Calculations with PET-OMAD-S (UPET) were used to establish which share of P replaced by N brings the density of LiZnP (half-Heusler) to 4.3 g/cm³, with a tolerance of 0.1 g/cm³. Only the settings 0, 25, 50, 75 and 100 % were accessible in the calculations.

The search begins at 0 %, where the result is 3.8 g/cm³. Here the opening run sat at a limit of the range and came out too low. The search therefore turns to the remaining side, where 25 % gives 3.9 g/cm³. Since the previous step helped but fell short, 75 % is tried next and gives 4.6 g/cm³. A straight line through the last two runs reaches the target at about 54 %. The nearest available setting is 50 %, which gives 4.3 g/cm³. Since this is within the tolerance, no further runs are needed, and the search is complete after four runs.

For reference, the runs discussed above are summarized below in chronological order.

```
share replaced (%)	density (g/cm³)
0	3.8
25	3.9
75	4.6
50	4.3
```